Here the question is at what biaxial strain in the (010) plane the strain normal to the plane of Na2CaSnO4 (C2/m) comes to −0.40 % within 0.05 %, and it is answered by LDA calculations run in CP2K. Only the settings -1.6, -0.8, +0.8 and +1.6 % were accessible in the calculations.

At −0.8 %, the initial value is 0.30 %. Given that a crystal that is stretched in a plane usually gets thinner across it, and that the value so far is too high, the next setting is +1.6 %. It gives −0.55 %. As −0.8 % and +1.6 % give results on either side of the target, the search continues at +0.8 %, which lies between them. The value there is −0.29 %. Although −0.40 % falls between the results for the neighbouring settings +0.8 % and +1.6 %, neither comes within the tolerance. Of the two, +0.8 % is closer, giving −0.29 %. Interpolating linearly between them places the target at about +1.14 %.